Identification of a crystal with a given volume per atom among crystals of space group Pm

Among 14 crystals of space group Pm, we seek a crystal whose volume per atom equals 15.4 Å³ to within 0.6 Å³. Candidates are calculated one after the other with PBEsol, using VASP. The candidates are listed below with their mean atomic mass, which is known beforehand.

| candidate | mean atomic mass (u) |
|---|---|
| Ta3NbSe10 | 101.82 |
| Ni5Pt3Si5Ge3 | 77.31 |
| Mg3CdHgSe4S | 73.39 |
| Ga3InSb3P | 90.03 |
| CoNi3B4 | 34.78 |
| Ga2Sb2As3P | 79.84 |
| Pb4SeS3 | 125.49 |
| ZrSi2N4 | 29.06 |
| VNiSiGe | 52.59 |
| AlBSbAs | 58.62 |
| Al8As5P3 | 42.71 |
| MgCd3O4 | 53.19 |
| Pt4RuMoSi6 | 95.49 |
| AlW2Mo3 | 113.75 |

Among crystals of space group Pm, a higher mean atomic mass has mostly gone with a larger volume per atom in earlier results, and the choice is made accordingly.

Pb4SeS3 is calculated first and gives 26.5 Å³. This is too high, so a crystal with a lower mean atomic mass is taken next: Ga2Sb2As3P, with a mean atomic mass of 79.84 u. It gives 25.6 Å³. Too high a result calls for a lower mean atomic mass. The candidate CoNi3B4, at 34.78 u, gives 7.8 Å³. The last two results, connected by a straight line, point to a mean atomic mass of about 54.02 u. The next candidate is therefore MgCd3O4, whose mean atomic mass of 53.19 u is closest. Its result is 15.1 Å³. Since this crystal matches the target of 15.4 Å³, the search concludes with it.